Thickness of a film with (10-10) faces as a means of setting the surface energy of AlAs (wurtzite)

At which thickness of a film with (10-10) faces does the surface energy of AlAs (wurtzite) reach 0.777 J/m², within 0.005 J/m²? This was determined by LDA calculations in GPAW 26.7.0. The setting may take the values 3.4, 6.9, 10.3 and 13.8 Å and no others.

Starting at 3.4 Å, the calculation returns 0.685 J/m². With the first run at the outermost setting and its value too low, only settings on the opposite side are left to consider. The next run, at 6.9 Å, gives 0.780 J/m². As this lies within the tolerance around the target value, 0.777 J/m², the search stops here after two runs.